# The Debye temperature of CdO (rock salt) as a function of share of Cd replaced by Mg

At what share of Cd replaced by Mg does CdO (rock salt) attain a Debye temperature of 338 K, to within 30 K? Calculations with PET-OMAD-S in UPET are used to answer this. Calculations are available only at the following settings: 0, 50, 75 and 100 %.

At 75 %, the initial calculation yields 642 K. The result lies above the target. To establish which way to proceed, the calculation is repeated at 50 %, with the result 500 K. Drawing a straight line through the two most recent points, one expects the target at roughly 21 %. The run at 0 %, the nearest available setting, gives 347 K. With this result inside the tolerance, the search is complete after three runs.